One at a time, 9 crystals of four elements are calculated with SevenNet-0 in SevenNet 0.13.0 until one shows a bulk modulus of 31.3 GPa, within 7.0 GPa.

Values of the volume per atom for all candidates are available from earlier calculations and appear below.

\begin{tabular}{lr}
\hline
candidate & volume per atom (Å³) \\
\hline
Sc3NiBC3 (Cm) & 11.60 \\
LiGaSn2O6 (R3) & 11.38 \\
Ni3Ag2PdSn2 (Pm) & 15.58 \\
KLaC2O6 (Pmn2\_1) & 14.33 \\
HfSiGe2O8 (Pmmm) & 10.11 \\
ZrHfSnSe6 (P3m1) & 24.89 \\
ZrW2MoN4 (P2/m) & 10.60 \\
CsTiSeO (Pmm2) & 27.59 \\
Ca2WTeO8 (I-4) & 13.66 \\
\hline
\end{tabular}

Among crystals of four elements, a larger volume per atom has mostly gone with a lower bulk modulus in earlier results, and this guides the search.

To begin with, Ca2WTeO8 is calculated and yields 69.0 GPa. Next, because the value is too high, comes Ni3Ag2PdSn2, whose volume per atom of 15.58 Å³ is larger. Its result is 121.3 GPa. With Ni3Ag2PdSn2, the result moved further from the target, against the guide, so the volume per atom alone does not settle the matter. The search goes on. Since the result is too high, the next candidate has a larger volume per atom. This is ZrHfSnSe6, at 24.89 Å³, and it gives 60.5 GPa. With the result above the target, CsTiSeO is chosen for its larger volume per atom of 27.59 Å³. It gives 35.7 GPa. After four runs, CsTiSeO gives 35.7 GPa and meets the target.